## Finding the pressure that gives CoSi2 (Fm-3m) a chosen volume per atom

For CoSi2 (Fm-3m), we look for the pressure at which the volume per atom comes to 12.91 Å³, within 0.03 Å³. Each run is a calculation with PBE in the unnamed code. Calculations are available only at the following settings: -2, -1, 0, 0.3, 0.7, 1.5, 3, 5, 7.5 and 10 GPa.

The search begins at 0 GPa, where the result is 12.84 Å³. The value so far is too low. Since pressure lowers the volume per atom, the next setting should lie on the side this indicates, so we try −2 GPa. It gives 12.98 Å³.

From a straight line through the two most recent results, the target lies at about −1.00 GPa. So the next run is at −1 GPa, the nearest available setting. It gives 12.91 Å³. The search therefore ends after three runs, since the result is within the tolerance.